## Biaxial strain in the (0001) plane and the density of Cd4TeSe2S (P3m1)

This part of the data set records a search for the biaxial strain in the (0001) plane that brings the density of Cd4TeSe2S (P3m1) to 5.648 g/cm³, to within 0.008 g/cm³, using calculations with Stillinger-Weber in LAMMPS 22 Jul 2025. Because runs are possible only at -1, -0.5, 0, +0.5 and +1 %, any setting outside this list lies beyond what the data set can address.

Starting at 0 %, the value obtained is 5.611 g/cm³. The value so far was too low, and since stretching a crystal usually lowers its density, the search moved to -1 %, which gave 5.690 g/cm³. Drawing a straight line through the two most recent results puts the target at about -0.47 %. The closest setting that can be used is -0.5 %, which gives 5.650 g/cm³. This meets the target of 5.648 g/cm³ within the tolerance, and the search stopped after three runs in total.

The runs described above are summarised in the table that follows, listed in the order in which they were run.

| strain (%) | density (g/cm³) |
|---|---|
| 0 | 5.611 |
| -1 | 5.690 |
| -0.5 | 5.650 |